Finding a target surface energy in films that contain magnesium

The task is to find, among 12 films that contain magnesium, a crystal with a surface energy of 1.30 J/m², give or take 0.04 J/m². We compute the candidates one by one with SevenNet-0+D3(BJ) in SevenNet.

The table lists the mean nearest-neighbour distance of each candidate from earlier calculations.

| candidate | crystal structure | film | mean nearest-neighbour distance (Å) |
|---|---|---|---|
| MgCdS2(11-20) | R3m | 8.1 Å | 2.43 |
| MgSiN2(11-20) | P3m1 | 6.2 Å | 1.77 |
| MgSiO3(001) | Pnma | 7.1 Å | 1.82 |
| MgZn2O3(100) | Cmc2_1 | 4.9 Å | 1.91 |
| Mg2ZnO3(001) | Immm | 13.6 Å | 2.07 |
| MgO(001) | rock salt | 12.5 Å | 2.10 |
| MgSe(110) | zinc blende | 8.4 Å | 2.52 |
| MgZnO2(001) | I4_1/amd | 8.6 Å | 2.10 |
| MgHgTe2(11-20) | R3m | 4.6 Å | 2.75 |
| Mg6SiGe2(100) | Immm | 6.8 Å | 2.71 |
| MgSnN2(11-20) | P3m1 | 8.6 Å | 2.03 |
| Mg2As2O7(110) | C2/m | 5.1 Å | 1.77 |

Among films that contain magnesium, mean nearest-neighbour distance and surface energy mostly move in opposite directions: a larger mean nearest-neighbour distance tends to mean a lower surface energy. This guides our choice. We calculate MgCdS2(11-20) first and get 0.70 J/m². Below target. Mg2ZnO3(001) has a smaller mean nearest-neighbour distance, 2.07 Å, and gives 2.50 J/m². Since the result is too high, the next candidate has a larger mean nearest-neighbour distance: MgO(001), at 2.10 Å, giving 1.31 J/m². This is the crystal we wanted. We stop here.